This search runs through 10 films that contain magnesium, one PBEsol calculation in VASP at a time, until a band gap of 1.773 eV, within 0.100 eV, turns up. The table below shows the mean nearest-neighbour distance of every candidate, taken from earlier calculations.

<table>
<tr><th>candidate</th><th>crystal structure</th><th>film</th><th>mean nearest-neighbour distance (Å)</th></tr>
<tr><td>Mg2Sc9In(111)</td><td>–</td><td>8 Å, Mg at the surface</td><td>3.1284</td></tr>
<tr><td>MgCdSe2(11-20)</td><td>R-3m</td><td>7.9 Å</td><td>2.5971</td></tr>
<tr><td>MgSiO3(100)</td><td>C2/m</td><td>18.5 Å</td><td>1.7090</td></tr>
<tr><td>MgCd4Se4S(100)</td><td>Imm2</td><td>6.4 Å</td><td>2.5435</td></tr>
<tr><td>Mg10CdPb(10-10)</td><td>P-62m</td><td>14.3 Å</td><td>3.0753</td></tr>
<tr><td>MgZr(11-20)</td><td>R-3m</td><td>10.6 Å</td><td>2.9591</td></tr>
<tr><td>YbMg2Sb2(0001)</td><td>P-3m1</td><td>14.8 Å</td><td>2.8726</td></tr>
<tr><td>MgZnSe2(11-20)</td><td>P3m1</td><td>8.2 Å</td><td>2.4339</td></tr>
<tr><td>Mg3Ag(0001)</td><td>–</td><td>12 Å, Ag at the surface</td><td>2.9428</td></tr>
<tr><td>SrMg2(10-10)</td><td>P6_3/mmc</td><td>11.1 Å</td><td>3.2923</td></tr>
</table>

Earlier results for films that contain magnesium show that those with a larger mean nearest-neighbour distance mostly have a smaller band gap. This trend guides the choice of candidates.

The search starts with MgZnSe2(11-20). Its band gap is 2.393 eV.

Since the value lies above the target, we choose MgCdSe2(11-20) for its larger mean nearest-neighbour distance, 2.5971 Å. Its result is 0.553 eV.

A linear estimate places the target at a mean nearest-neighbour distance of about 2.4889 Å. The candidate nearest to that is MgCd4Se4S(100), at 2.5435 Å, and it gives 1.497 eV.

The search rule and the data collected over three runs agree on where to look: a mean nearest-neighbour distance between 2.4339 Å and 2.5435 Å. The list of untried candidates, however, holds nothing in that interval, and the search ends there. Of all the crystals tested, MgCd4Se4S(100) comes closest, with 1.497 eV.